Electron affinity across films that contain aluminium and choice of a crystal with the wanted value

The aim is to identify, among 10 films that contain aluminium, one with an electron affinity of 3.56 eV (within 0.06 eV), calculating candidates one after another with PBEsol in VASP. The band gap of each candidate, known from earlier calculations, is listed in the following table.

```
candidate        crystal structure    film  band gap (eV)
AlIn2Cu3O6(100)               C2/m   7.0 Å          0.162
Al2GaP2N(100)                 Imm2   9.0 Å          0.818
AlIn2As3(100)                 Imm2   4.2 Å          1.619
AlIn2N3(010)                  Imm2  10.2 Å          0.674
NbAlO4(001)                   C2/m  12.3 Å          3.296
Al2O3(11-20)                   R3m   7.6 Å          3.194
Y3AlO6(010)                     Cm   6.9 Å          3.089
SrAlGaSe4(101)              P4/nbm   9.6 Å          1.907
ZnAlSbTe(11-20)                R3m   8.7 Å          1.156
AlInAg2Se4(100)                I-4   9.0 Å          0.638
```

Among films that contain aluminium, a larger band gap has mostly gone with a smaller electron affinity in earlier results, and the choice of candidates follows this trend.

The search opens with Al2GaP2N(100), whose electron affinity comes out at 4.39 eV. The value lies above the target. The search therefore moves to SrAlGaSe4(101), whose band gap of 1.907 eV is larger, and obtains 3.79 eV. Too high. A crystal with a larger band gap is chosen, Al2O3(11-20) (3.194 eV), and gives 3.54 eV. Hence this crystal is the one being looked for, and no further candidates need to be examined.